The aim is the share of S replaced by Se at which the density of Cd2TeS (P3m1) comes to 5.55 g/cm³, within 0.02 g/cm³. The runs use Stillinger-Weber in LAMMPS. Only the settings 0, 33.3, 66.7 and 100 % can be computed.

The search starts at 0 %, which gives 5.48 g/cm³. Since the first run sat at the edge of the available settings and fell short of the target, the search can move in one direction only. 33.3 % comes next and yields 5.60 g/cm³. The settings 0 % and 33.3 % are neighbours, and the target of 5.55 g/cm³ falls between their results. Neither is within tolerance. The best available is 33.3 %, with 5.60 g/cm³. Interpolation between the two suggests about 19 %.